Among 11 crystals of three elements, one is sought whose minimum direct gap is 1.24 eV, within 0.10 eV. Each candidate is calculated in turn, using PBEsol in ABINIT. Below, the formation energy of each candidate is given. All values stem from earlier calculations.

```json
[
  {"candidate": "Na3CuO3", "structure": "P4_2/mnm", "formation energy (eV/atom)": -1.160},
  {"candidate": "HfSiC2", "structure": "Cm", "formation energy (eV/atom)": -0.051},
  {"candidate": "In5AsP4", "structure": "Imm2", "formation energy (eV/atom)": -0.202},
  {"candidate": "Zr3Si3N8", "structure": "C2", "formation energy (eV/atom)": -1.288},
  {"candidate": "NaNbO3", "structure": "Amm2", "formation energy (eV/atom)": -2.549},
  {"candidate": "MgTiO3", "structure": "cubic perovskite", "formation energy (eV/atom)": -2.611},
  {"candidate": "Al3P2N", "structure": "Imm2", "formation energy (eV/atom)": -0.732},
  {"candidate": "VAlO4", "structure": "P-42_1m", "formation energy (eV/atom)": -2.533},
  {"candidate": "Sc5GaN6", "structure": "P-6m2", "formation energy (eV/atom)": -1.678},
  {"candidate": "Zn3Sn2O5", "structure": "Imm2", "formation energy (eV/atom)": -1.354},
  {"candidate": "TaGaO4", "structure": "P2/c", "formation energy (eV/atom)": -2.522}
]
```

Among crystals of three elements, the formation energy and the minimum direct gap mostly move in opposite directions. So a higher formation energy points to a smaller minimum direct gap. This guides the next choice.

Zr3Si3N8 is the first candidate. Its minimum direct gap is 1.55 eV. This is too high. So the next candidate should have a higher formation energy. It is Al3P2N, with a formation energy of -0.732 eV/atom. It gives 0.22 eV. On a straight line through the last two points, the target lies at a formation energy of about -1.158 eV/atom. Na3CuO3, with -1.160 eV/atom, is nearest among those left. Its result is 1.22 eV. This is the crystal that was looked for. The search ends here.